The question is which strain along [111] under uniaxial stress gives LaOs4As12 (Im-3) a volume per atom of 18.98 Å³, allowing a deviation of 0.01 Å³. I answer it with UPET 0.3.1, at the PET-OMat-S level. For this question I am restricted to runs at -2.4, -1.6, -0.8 and 0 %.

The run at -1.6 % comes first and gives 18.82 Å³.
With the value too low at this point, I use the fact that stretching a crystal usually gives it more volume. Accordingly I run -0.8 % next, which gives 18.90 Å³.
A linear estimate from the last two runs puts the target near 0.00 %. I run at 0 %, the closest available setting, and get 18.98 Å³.
With this value inside the tolerance, the search is complete after three runs.